**NiSi2 (fluorite): dependence of the work function on thickness of a film with (110) faces**

The aim is to find the thickness of a film with (110) faces at which the work function of NiSi2 (fluorite) equals 4.682 eV to within 0.002 eV. Calculations were performed with PBEsol in the unnamed plane-wave code. Within this data set, the setting takes the values 3.8, 7.6, 11.4 and 15.2 Å only.

The search starts at 3.8 Å, with a result of 4.614 eV. An end setting was used first and its value is too low. Only one side is left to search, and 11.4 Å comes next, with 4.681 eV. This meets the target within the tolerance, so the search terminates.